The task is to find the biaxial strain in its plane that gives GaTe (single layer) a maximum zone-centre phonon frequency without LO shift of 290.73 cm⁻¹ within 0.80 cm⁻¹. Each run is a PBEsol calculation in VASP. We can run the calculations at -2.4, -1.2, 0, +1.2 and +2.4 % and at no other setting.

I started at 0 %, which gives 283.21 cm⁻¹. This falls short of the target. A second run at -1.2 % is needed to see which way to move, and it gives 286.96 cm⁻¹. A straight line through the last two runs reaches the target at about -2.4 %. The nearest available setting is -2.4 %, which gives 290.97 cm⁻¹. This is close enough to 290.73 cm⁻¹, and the search ends after three runs.